**Finding the thickness of a film with (110) faces that gives NaBi (P4/mmm) the wanted density of states near the Fermi level**

Our question is this: which thickness of a film with (110) faces brings the density of states near the Fermi level of NaBi (P4/mmm) to 0.351 states/eV per atom, to within 0.009 states/eV per atom? To find out, we run calculations with r2SCAN in VASP. One practical point before we go on: calculations can be done only at 4.8, 9.6, 14.4 and 19.2 Å.

For a start, we try 19.2 Å, which gives 0.431 states/eV per atom. Here is what we know so far: the first run used the end of the range, and its value is too high. The remaining settings all lie on one side of it. Trying 14.4 Å next, we get 0.421 states/eV per atom.

We moved in the right direction, but not far enough yet. The next run is at 9.6 Å, and it gives 0.352 states/eV per atom. That is close enough to the target of 0.351 states/eV per atom, so the search stops here after three runs.